A crystal with a chosen band gap, picked from crystals that contain lutetium

Question: which of 10 crystals that contain lutetium has a band gap of 3.971 eV, within 0.100 eV? The band gap is calculated with r2SCAN in VASP 6.6.1, one candidate at a time. Geometries were not relaxed here. They were taken from a relaxation with PBE. Known mean atomic mass for each candidate:

| candidate | mean atomic mass (u) |
|---|---|
| LuGaAg2O4 (P1) | 65.55 |
| LuScAl2O6 (P-3m1) | 36.99 |
| Lu4S5O (Cm) | 87.62 |
| LaLuTl2S4 (C2/m) | 106.36 |
| LuYO3 (R-3c) | 62.37 |
| LuGaSn (Imma) | 121.13 |
| La3LuCl4O4 (I4mm) | 66.46 |
| LuTaSi2O8 (I-4m2) | 45.01 |
| Lu2TaNbSi4O16 (P-4m2) | 41.34 |
| Lu2AlGaO6 (C2/m) | 54.26 |

For crystals that contain lutetium, earlier results indicate that the band gap is mostly smaller where the mean atomic mass is higher. The search uses this to decide which candidate to try.

Lu4S5O is calculated first. It gives 2.229 eV. The result is below the target. Lu2AlGaO6 has a lower mean atomic mass (54.26 u) and is tried next. It gives 4.042 eV. This is the one that was looked for, with the target of 3.971 eV met.